The question is at which thickness of a film with (111) faces the electron affinity of SrF2 (fluorite) comes to 1.331 eV, within 0.004 eV. It was answered by calculations with PBE+D4 using VASP. Prior to these calculations, the structures were relaxed with PBEsol. Results can be obtained at 6.7, 10, 13.3 and 16.6 Å, and at no other settings.

Initially, a value of 1.243 eV was obtained at 13.3 Å.

As the value was too low and the direction of change was not yet known, a second run was made at 6.7 Å. It gave 1.329 eV. This result is within the tolerance, so the search was concluded.